### Choosing from crystals with the half-Heusler structure that contain gold by effective electron mass

I looked for a crystal among 8 crystals with the half-Heusler structure that contain gold with an effective electron mass of 0.372 mₑ within 0.010 mₑ, calculating one candidate at a time with PBEsol in Quantum ESPRESSO 7.5. Below is the minimum direct gap of each candidate, taken from earlier calculations.

```
candidate  minimum direct gap (eV)
HfGaAu                        0.87
TiInAu                        0.76
HfInAu                        0.76
TiAlAu                        0.76
ZrGaAu                        0.62
TiGaAu                        0.93
ZrAlAu                        0.45
HfAlAu                        0.67
```

For crystals with the half-Heusler structure that contain gold, earlier results show a larger effective electron mass mostly in those with a larger minimum direct gap. The search follows this. I started with TiAlAu. Its effective electron mass comes out as 0.586 mₑ. Too high. I moved to a smaller minimum direct gap with ZrAlAu (0.45 eV), which gives 0.294 mₑ. The result is below the target, so I took ZrGaAu, with a larger minimum direct gap of 0.62 eV. It gives 0.367 mₑ. This crystal is the one being sought, so the search ends after three runs.